## Tuning the lattice parameter a of LiZnSb (P6_3mc) by pressure

We seek the pressure that brings the lattice parameter a of LiZnSb (P6_3mc) to 4.3530 Å. The tolerance is 0.0060 Å. Calculations use r2SCAN+rVV10 in VASP. Calculations are available only at 0, 1.5, 3 and 6 GPa.

The search begins at 0 GPa, with a result of 4.4059 Å. The current result is too high. It is known that pressure usually shortens the lattice parameters. The search therefore moves to 3 GPa, which gives 4.3372 Å. The results at 0 GPa and 3 GPa lie on either side of the target. A run at 1.5 GPa gives 4.3675 Å. Results for 1.5 GPa and 3 GPa enclose the target of 4.3530 Å. These settings are neighbours, and both miss the tolerance. The best result is 4.3675 Å, for 1.5 GPa. Interpolating linearly gives an estimate of about 2.2 GPa.